**Crystals that contain tin: identification of a crystal with a specified volume per atom**

Calculations with rVV10 in VASP were performed for one candidate at a time, to identify which of 12 crystals that contain tin has a volume per atom of 14.645 Å³ within 0.700 Å³.

The mean atomic mass of each candidate, known beforehand, is listed below.

```
candidate  structure  mean atomic mass (u)
Ge2SnN4          R3m                  45.7
Sn2TeSe       Pmc2_1                 111.0
SiSn3C2         P3m1                  68.0
SnTeS         P4_2mc                  92.8
SnPbO2        Cmc2_1                  89.5
ZrSnPb2O6       P4mm                  72.0
SnSeS          P-3m1                  76.6
ZrSnSeS3        P3m1                  64.2
Hf3SnS8        P-3m1                  75.9
CdGe2SnO5       P3m1                  50.7
HfSnSeS3        P3m1                  78.7
Ca2TiSnO6       P4mm                  34.3
```

The choice of candidates relied on earlier results for crystals that contain tin, in which the volume per atom is mostly larger where the mean atomic mass is higher.

Starting with ZrSnSeS3, the volume per atom comes out as 24.269 Å³. The result is too high. The next candidate, Ca2TiSnO6, has a lower mean atomic mass (34.3 u) and gives 13.653 Å³. The linear estimate from the last two results is a mean atomic mass of about 37.1 u. The closest remaining candidate is Ge2SnN4, with 45.7 u, and it yields 11.839 Å³. Contrary to the expected trend, the result for Ge2SnN4 is further from the target. The mean atomic mass is therefore not all that counts. Further candidates were calculated. To raise the result, a candidate with a higher mean atomic mass was selected: CdGe2SnO5, with 50.7 u. It gives 15.049 Å³. The result matches the target of 14.645 Å³ within the tolerance, so this is the crystal sought.